The aim here is to find the strain along [1-100] under uniaxial stress that gives TaSiC2 (P6_3mc) a density of 7.514 g/cm³ within 0.010 g/cm³. All calculations were done with PBE in SIESTA 5.4.2. Only 0, +1.5, +3 and +4.5 % can be used as settings.

A first run at +3 % results in 7.576 g/cm³. The value so far is too high. Since stretching a crystal usually lowers its density, I moved to +4.5 %, which gave 7.512 g/cm³. The value is within the tolerance, so the search was complete after two runs.